We seek the strain along [010] under uniaxial stress at which Mg3Zn5Se4S4 (Pm) has a band gap of 1.780 eV. A deviation of 0.005 eV is accepted. The band gap is calculated with PBEsol, using VASP 6.6.1. Only the settings -1.5, -0.75, 0, +0.75 and +1.5 % can be computed. Values between them are not available.

The search starts at 0 %, which gives 1.791 eV. This is too high. One run does not show which way to go. A second run is therefore made at +0.75 %. It gives 1.810 eV. A linear estimate from the last two results points to about −0.43 %. We take the closest setting, −0.75 %, and obtain 1.768 eV. The target of 1.780 eV falls between the results of −0.75 % and 0 %, which are adjacent settings. Both miss the tolerance. We therefore report 0 % as the closest, with 1.791 eV. A linear estimate gives about −0.36 % for the target.